Aim of this experiment: find the strain along [010] under uniaxial stress that brings the band gap of ZnCdSeS (Pmm2) to 0.943 eV (tolerance 0.004 eV). Method: PBE, as implemented in PySCF 2.15.1. The crystal structures had been relaxed with PBEsol before these calculations. For this question, only the settings 0, +1.2, +2.4 and +3.6 % are open to us in the runs.

The starting point is 0 %, with a result of 0.997 eV. The first run used a setting at one end of the available range, and its result came out too high. Only settings on one side are left to try, so the next run uses +2.4 %. It gives 0.944 eV. At +2.4 %, with 0.944 eV, the target of 0.943 eV is met after two runs.